The question is which strain along [1-100] under uniaxial stress brings the volume per atom of SnSb2Te4 (R-3m) to 33.95 Å³, within 0.01 Å³. Calculations with rVV10 in the unnamed code answer it. The set of possible settings is limited to -1.5, -1, -0.5 and 0 %.

The search starts at 0 %. The result is 34.07 Å³. The value so far is too high. It is known that stretching a crystal usually gives it more volume. This points to -0.5 %. The run there gave 34.02 Å³. Fitting a straight line to the last two points puts the target at about -1.20 %. The run at -1 %, the nearest option, gives 33.95 Å³. The result lies within the tolerance. No further runs are needed.

Below is the full list of runs, from first to last.

| strain (%) | volume per atom (Å³) |
|---|---|
| 0 | 34.07 |
| -0.5 | 34.02 |
| -1 | 33.95 |